Selecting from crystals of space group R-3m by formation energy

The task is to find, among 8 crystals of space group R-3m, a crystal whose formation energy is −0.4749 eV/atom to within 0.0400 eV/atom. Candidates are computed one by one with SCAN in VASP 6.6.1.

The mean nearest-neighbour distance of each candidate is known from earlier calculations and is listed below.

| candidate | mean nearest-neighbour distance (Å) |
|---|---|
| BiSb3 | 2.957 |
| ScGaN2 | 2.166 |
| ScAlN2 | 2.113 |
| ScInN2 | 2.272 |
| Pb2TeS | 3.060 |
| ScAuTe2 | 2.625 |
| YAlN2 | 2.204 |
| ScAuSe2 | 2.457 |

The choice is guided by what earlier results show for crystals of space group R-3m, namely that a larger mean nearest-neighbour distance mostly comes with a higher formation energy.

Our first choice is ScGaN2. Its formation energy is −1.1580 eV/atom.

To bring the value up, we pick ScAuTe2, whose mean nearest-neighbour distance of 2.625 Å is larger. This yields −0.8060 eV/atom.

A linear estimate based on the last two results suggests a mean nearest-neighbour distance of about 3.057 Å. We therefore calculate Pb2TeS, whose mean nearest-neighbour distance of 3.060 Å is the nearest remaining, and find −0.4971 eV/atom.

The search is therefore over: this crystal meets the requirement.